This section determines the share of Ga replaced by Al that brings the maximum zone-centre vibration frequency of BeGa2O4 (P2_1/m) to 818 cm⁻¹, to within 4 cm⁻¹, using PBE as implemented in the unnamed plane-wave code. Calculations are available only at the settings 0, 25, 50, 75 and 100 %.

The first run, at 100 %, gives 890 cm⁻¹. First run: extreme setting, value too high. Only the settings on one side remain, so 75 % comes next. Result: 871 cm⁻¹. The last two results, joined by a straight line, point to about 5 %. Since the nearest available setting is 0 %, the next run is made there. It gives 815 cm⁻¹. The run at 0 % gives 815 cm⁻¹, which is close enough to 818 cm⁻¹. The search ends after three runs.